For Al2Ga4P3N3 (P3m1), the aim is a lattice parameter c of 17.04 Å, within 0.01 Å. The question is what pressure gets there, and LDA calculations in CP2K answer it. Runs are possible at 0, 3, 6 and 9 GPa, and at no other settings.

The first run, at 0 GPa, gives 17.24 Å. The result so far is too high, and physics points the way: pressure usually shortens the lattice parameters. Moving accordingly to 3 GPa gives 17.13 Å.

The last two points, joined by a straight line, suggest about 5.5 GPa. Taking the nearest setting, 6 GPa, the result is 17.04 Å. This lands close enough to the target of 17.04 Å, and the search stops there.

Laid out in order, the runs described above look like this.

```
pressure (GPa)  c (Å)
0               17.24
3               17.13
6               17.04
```